At what pressure does the change in volume per atom of ZnReS4 (P2/m) reach -4.58 %, within 0.30 %? We answer this with PBEsol calculations in GPAW 26.7.0. Runs are limited to 3, 6, 9 and 12 GPa, and no intermediate settings are available.

The initial calculation at 3 GPa yields -2.40 %. A value that is too high at the outermost setting leaves only one direction for the search. The next run therefore used 9 GPa, and the value obtained was -6.33 %.

A straight line through the last two runs reaches the target at about 6.3 GPa. The nearest available setting is 6 GPa, which gives -4.49 %. The result is within the tolerance of the target value, so no further runs are needed.